### Search among films with (110) faces for a given density of states near the Fermi level

One candidate at a time, the density of states near the Fermi level of 11 films with (110) faces is calculated with PBE in Quantum ESPRESSO until one lies within 0.1 states/eV per atom of 0.9 states/eV per atom. Listed below is the mean nearest-neighbour distance of every candidate, as obtained in earlier calculations.

```
candidate,crystal structure,film,mean nearest-neighbour distance (Å)
MoB4(110),Immm,7.6 Å,1.83
Zn2NiCu(110),P4/mmm,5.8 Å,2.49
MgRh(110),CsCl type,4.4 Å,2.66
MoN(110),I4/mmm,6.0 Å,2.02
PdPtSi(110),half-Heusler,4.1 Å,2.42
Hf2Ti3N5(110),–,"8 Å, Hf at the surface",2.11
HfN(110),rock salt,9.6 Å,2.21
TiAl(110),P4/mmm,10.0 Å,2.79
CdRh2Pb3(110),Fmm2,7.5 Å,2.78
ScSe(110),–,"12 Å, Se at the surface",2.67
Zr2CN(110),P4/mmm,9.3 Å,2.24
```

Earlier results for films with (110) faces show that those with a larger mean nearest-neighbour distance mostly have a higher density of states near the Fermi level, and this guides the choice.

A first calculation, for Zn2NiCu(110), yields a density of states near the Fermi level of 0.5 states/eV per atom. This is too low, so a crystal with a larger mean nearest-neighbour distance is next: TiAl(110), with 2.79 Å. It gives 0.9 states/eV per atom. Its value matches the target of 0.9 states/eV per atom within the tolerance, so the search ends here.